This entry determines, by calculations with PBEsol in CP2K, the pressure that brings the mean nearest-neighbour distance of SiO2 (Pa-3) to 1.8161 Å within 0.0005 Å. Only the settings 0, 1.5, 3 and 6 GPa may be used for the runs.

Starting at 0 GPa, one obtains 1.8268 Å. The last value was too high, and pressure usually brings the atoms closer together. Accordingly, 3 GPa is tried next and yields 1.8212 Å. From the last two runs, a linear estimate puts the target at about 5.7 GPa. At 6 GPa, the nearest setting to this, the result is 1.8159 Å. This falls within the tolerance of the target, so the search ends.

All runs are summarised in the table below, in chronological order.

```
pressure (GPa)  mean nearest-neighbour distance (Å)
0                                            1.8268
3                                            1.8212
6                                            1.8159
```